Which of 9 crystals of space group P3m1 that contain chlorine has a formation energy of -0.29 eV/atom within 0.06 eV/atom? To answer this, the formation energy was calculated candidate by candidate using LDA in CP2K 2026.2.

Each candidate is listed below with its mean atomic mass, which was available before the search.

| candidate | mean atomic mass (u) |
|---|---|
| CuBiAsCl | 96 |
| Ca2AsCl | 48 |
| CuBiPCl | 85 |
| Ca2SbCl | 59 |
| Ca2BiCl | 81 |
| TiAsCl | 53 |
| CuBiSbCl | 107 |
| Bi2PCl | 121 |
| Sb2PCl | 77 |

The choice of candidates relied on earlier results for crystals of space group P3m1 that contain chlorine, in which the formation energy is mostly higher where the mean atomic mass is higher.

For Ca2SbCl, the first candidate, the calculated formation energy is -1.61 eV/atom.

The result is too low. The next candidate, CuBiSbCl, has a higher mean atomic mass (107 u) and gives -0.20 eV/atom.

A straight line through the last two points reaches the target at a mean atomic mass of about 104 u. Among the candidates not yet calculated, CuBiAsCl (96 u) is closest and yields -0.25 eV/atom.

With this result within the tolerance, the search is complete. It required three runs.